For CdSe (zinc blende), the aim is to find the biaxial strain in the (001) plane at which the strain normal to the plane comes to −1.45 % within 0.10 %. Calculations with PET-OMAD-S, carried out in UPET, settle the matter. Runs are possible at no settings other than -1, -0.5, +0.5 and +1 %, so the question can be answered only to within the spacing of this set.

At −1 %, the starting point, the result is 1.44 %. It is known that a crystal that is stretched in a plane usually gets thinner across it. With the current value too high, this fixes the side on which the search must continue, and the run with −0.5 % returned 0.72 %.

A straight line through the last two runs reaches the target at about +1.01 %. The nearest available setting is +1 %, which gives −1.50 %. The result falls within the tolerance of the target, and the search is complete after three runs.